# Target volume per atom for Ta3Nb4N7 (C2/m): a search over the pressure

At which pressure does the volume per atom of Ta3Nb4N7 (C2/m) come to 10.46 Å³, within 0.01 Å³? I answered this with calculations using PET-OMAD-S in UPET 0.3.1. Only 0, 1.5, 3 and 6 GPa can be used as settings.

Starting at 6 GPa, I obtain 10.31 Å³. At this point the result was too low. It is known that pressure lowers the volume per atom, so the next run used 1.5 GPa and gave 10.46 Å³. This is within the tolerance of the target, so I stopped the search here.